The question considered here is which biaxial strain in the (001) plane gives HfSi3Ge2N8 (C2) a band gap of 2.56 eV, to within 0.02 eV. It is answered with rSCAN calculations carried out in VASP 6.6.1. These calculations start from structures that had already been relaxed with r2SCAN. The set of settings at which calculations were possible is limited to -3, -2, -1 and 0 %.

The starting point is -1 %, for which the calculation returns 2.47 eV.

This value is too low. Since a single run does not indicate in which direction to proceed, a second calculation is made at -2 %, which yields 2.37 eV.

A linear estimate from the last two runs places the target near -0.1 %. The closest setting that can be used is 0 %, and there the value is 2.56 eV.

This value meets the target of 2.56 eV within the tolerance, so no further runs are required.